## Maximum zone-centre phonon frequency without LO shift across crystals of space group Cm that contain carbon: a screening study

One candidate at a time, the maximum zone-centre phonon frequency without LO shift of 9 crystals of space group Cm that contain carbon is calculated with PET-OMat-S in UPET 0.3.1 until one lies within 10.00 cm⁻¹ of 449.49 cm⁻¹.

Known in advance, the mean atomic mass of the candidates is shown below.

```
candidate    mean atomic mass (u)
GeSn6C                      99.61
GePb3C2                    119.71
Nb3CrC2N2                   47.84
ZrHf5CN5                    88.81
SiSnPbC                     91.50
ZrNb3C2                     65.66
Si4Ge2Sn3C5                 48.13
Si2GeSnC2                   45.26
Si8Ge3C5                    31.41
```

For crystals of space group Cm that contain carbon, earlier results point to a link: a higher mean atomic mass usually comes with a lower maximum zone-centre phonon frequency without LO shift. The search uses this as a guide.

1. First in line is SiSnPbC, whose maximum zone-centre phonon frequency without LO shift is 745.52 cm⁻¹.
2. Too high. Next comes GePb3C2, whose mean atomic mass is higher, at 119.71 u, and its result is 451.75 cm⁻¹.

Thus the crystal being looked for is found after two runs.